The target is an in-plane stress of 11.43 GPa for RhRu11 (Amm2), within 1.00 GPa, and the setting to find is the biaxial strain in the (010) plane. The runs used r2SCAN in the unnamed code. Settings other than -2.4, -1.2, +1.2 and +2.4 % cannot be run.

I started at -2.4 %, which gives -18.08 GPa.

The value so far is too low. Since more stretching needs more tensile stress, the next run was +1.2 %, which gave 8.09 GPa.

Since the last step helped but not enough, the next setting is +2.4 %, which gives 15.27 GPa.

Between the neighbouring settings +1.2 % and +2.4 %, the result crosses 11.43 GPa, but neither one is within the tolerance. So no available setting meets the target. The closest result is 8.09 GPa, from +1.2 %. Linear interpolation puts 11.43 GPa at about +1.8 %.